The question for Al2AsP (Pmn2_1) is at which biaxial strain in the (001) plane its minimum direct gap reaches 1.56 eV, within 0.01 eV. I am answering it with LDA calculations in GPAW 26.7.0. I did not relax the structures in this step. They come from an earlier relaxation with PBEsol. For this question I am limited to the settings -0.8, 0, +0.8 and +1.6 %, and I cannot place runs between them.

I started at 0 %, which gives 1.60 eV. The value is too high so far. With only one point the direction is unknown, so next I calculated at +0.8 % and got 1.56 eV. Since this is within the tolerance, no further runs were needed.